The question was which of 8 crystals with the rock-salt structure had a Debye temperature of 407.30 K, within 8.00 K. We calculated the Debye temperature one candidate at a time, with r2SCAN in the unnamed code.

We started from earlier results. The table gives the volume per atom for each candidate.

```
candidate  volume per atom (Å³)
LuS                       19.25
PbS                       26.65
MgO                        9.29
ZnTe                      23.50
SnSb                      28.89
InAs                      22.93
GeS                       19.63
SnS                       24.46
```

Among crystals with the rock-salt structure, a larger volume per atom had mostly gone with a lower Debye temperature in earlier results. We used this to choose.

The search began with PbS, which gave 228.26 K. That was too low. So a crystal with a smaller volume per atom came next: InAs, with 22.93 Å³. It gave 254.23 K. This was too low. We picked LuS, with a smaller volume per atom of 19.25 Å³. The result was 298.17 K. Fitting a straight line to the last two results gave a volume per atom of about 10.11 Å³. The next run was on MgO, with 9.29 Å³. The value was 955.71 K. The search ended without a match. The results so far and the search rule put the wanted volume per atom between 9.29 Å³ and 19.25 Å³. No untried candidate lay in that range. The closest result was that of LuS, at 298.17 K.